## Crystals that contain nickel screened by maximum zone-centre phonon frequency without LO shift

The search covers 12 crystals that contain nickel. Goal: a maximum zone-centre phonon frequency without LO shift of 194.6 cm⁻¹, within 20.0 cm⁻¹. Each candidate is run separately with PBEsol in the unnamed plane-wave code.

The mean atomic mass is already known for every candidate:

```
candidate           mean atomic mass (u)
FeNi (P4/mmm)                         57
SrNiO3 (P6_3mc)                       39
MgNiO2 (R-3m)                         29
Ni2Pd3PtSi3 (Amm2)                    80
TiNiCuW (F-43m)                       88
Mn4Co3Ni (P4/mmm)                     57
NiAg2Sn (Pm)                          98
V2Ni2N (P4/mmm)                       47
In2Ni (P4/mmm)                        96
NiW (Pmma)                           121
Co3Ni2Si10 (C2/m)                     38
Al3NiPtRh (P4mm)                      73
```

Earlier results for crystals that contain nickel show that a higher mean atomic mass mostly goes with a lower maximum zone-centre phonon frequency without LO shift. This guides the choice.

1. The first candidate is In2Ni. Its maximum zone-centre phonon frequency without LO shift comes out as 216.7 cm⁻¹.
2. The last result is above the target, so the search moves to a higher mean atomic mass. NiAg2Sn, with 98 u, gives 201.2 cm⁻¹.

Done in two runs: this crystal is the one that was looked for.